Our goal is a crystal with an effective hole mass of 0.36 mₑ, within 0.03 mₑ, chosen from 17 crystals of space group I-42d. The calculations use PBEsol in the unnamed code, and we run them for one candidate at a time.

Before we begin, it helps to look at the band gap of each candidate. The values come from earlier calculations and are shown below.

```
candidate   band gap (eV)
AuBS2                1.48
LiBS2                2.21
MgSiSb2              0.87
YCuTe2               1.02
AlInAs2              0.74
MgSiP2               1.15
GaCuTe2              0.34
NaAlTe2              2.15
CaSiP2               1.10
AgBS2                1.80
LiInS2               2.17
MgHgTe2              0.78
GaAlSb2              0.74
MgHgS2               1.24
Ti2GaPt2Sb           0.74
AlAuS2               0.72
AlCuS2               1.73
```

Among crystals of space group I-42d, a larger band gap mostly goes together with a larger effective hole mass, as earlier results show. This gives us a useful hint for choosing the next candidate.

The first candidate is MgSiSb2. Its effective hole mass comes out as 0.16 mₑ. Since the value is too low, a crystal with a larger band gap is chosen next. This is MgHgS2, with 1.24 eV, and it gives 0.46 mₑ. The last two results define a straight line, and that line meets the target at a band gap of about 1.12 eV. Of the remaining candidates, CaSiP2, with 1.10 eV, is the best match. It gives 0.38 mₑ. That is within the tolerance, which means we have found the crystal we wanted.